### Films that contain silicon screened by ionisation energy

The aim was to find which of 13 films that contain silicon had an ionisation energy of 7.7 eV, within 0.1 eV. The ionisation energy was calculated for one candidate at a time with PBE0@PBE in GPAW. Relaxed structures were taken from prior PBEsol calculations. For each candidate, the band gap from earlier calculations is given here.

| candidate | crystal structure | film | band gap (eV) |
|---|---|---|---|
| HfSiO4(110) | F-43m | 11.7 Å | 3.395 |
| Si3N4(0001) | P6_3/m | 4.4 Å | 3.410 |
| Si3H(111) | – | 9 Å, H-capped, H at the surface | 2.348 |
| Si3GeSn2(100) | I-4m2 | 4.1 Å, H-capped | 2.809 |
| SnSiO4(010) | Cmmm | 12.9 Å | 4.012 |
| SiGeN2O(100) | P2_1 | 9.6 Å | 5.057 |
| Si2Ge3Sn(100) | I-4m2 | 8.1 Å, H-capped | 2.164 |
| Y2Si2O7(110) | C2/m | 16.1 Å | 6.742 |
| Si2Ge2PN3O2(100) | – | 10 Å, P at the surface | 3.726 |
| SiS2(110) | I-42d | 7.6 Å | 4.153 |
| SiTe2(110) | I-42d | 11.1 Å | 2.287 |
| Si2N2O(010) | Cmc2_1 | 5.5 Å | 4.819 |
| K2SiF6(110) | Fm-3m | 8.6 Å | 9.655 |

In earlier results for films that contain silicon, those with a larger band gap mostly also had a higher ionisation energy, and this trend guided the search.

The search began with Si3GeSn2(100), whose ionisation energy came out as 5.6 eV. The result was below the target, and the next candidate was chosen with a larger band gap. This was SiGeN2O(100) (5.057 eV), which gave 8.1 eV. The straight line through the two latest results met the target at a band gap of about 4.697 eV, and Si2N2O(010), at 4.819 eV, was the nearest candidate left. It gave 7.7 eV. Si2N2O(010) met the target with 7.7 eV, after three runs.